Target: a longitudinal speed of sound of 4.7 km/s within 0.1 km/s. Candidates: 15 crystals of space group Pmmm. Calculations: PET-OMat-S, UPET 0.3.1, one at a time. Mean nearest-neighbour distance of the candidates, from earlier calculations:

```
candidate,mean nearest-neighbour distance (Å)
Cs2SnPbI3Cl3,3.170
MnFe2Ni5Ir4,2.565
Ta3Nb3W2,2.828
Ti2ZnSn,2.826
Co3Ag,2.434
CdSnS2,2.789
MnFe2Ni5Pt4,2.586
CuAgAuSn,2.911
GaNi2Cu2Ag3,2.612
Mg2Co3Ni3C2,2.041
WSi2GeO8,1.849
MnCoNiPt,2.591
AlNiAgPt,2.658
Ti2V2PdSi3,2.579
KHf2FeO6,2.067
```

The choice is guided by earlier results for crystals of space group Pmmm, in which those with a larger mean nearest-neighbour distance mostly have a lower longitudinal speed of sound.

The first candidate is Mg2Co3Ni3C2. Its longitudinal speed of sound: 6.8 km/s. Since the last result is too high, the next candidate has a larger mean nearest-neighbour distance: MnCoNiPt, at 2.591 Å, giving 4.5 km/s. The last two results, joined by a straight line, place the target near a mean nearest-neighbour distance of 2.543 Å. MnFe2Ni5Ir4, with 2.565 Å, comes nearest and gives 4.9 km/s. Too high, so a crystal with a larger mean nearest-neighbour distance is next: MnFe2Ni5Pt4, with mean nearest-neighbour distance 2.586 Å. It gives 4.7 km/s. This crystal is the one sought, and the search ends.